Here is a search problem. For AlNi3 (Cu3Au type), at which pressure does the density come to 7.65 g/cm³ within 0.03 g/cm³? The runs use PET-OMat-S in UPET. Only the settings 0, 4, 8, 12 and 16 GPa are open to us, so we work with these.

As a starting point we take 0 GPa, which gives 7.51 g/cm³.

The value so far is too low. Since pressure raises the density, the next setting should be 4 GPa. It gives 7.66 g/cm³.

This meets the target of 7.65 g/cm³ within the tolerance, which took two runs in all.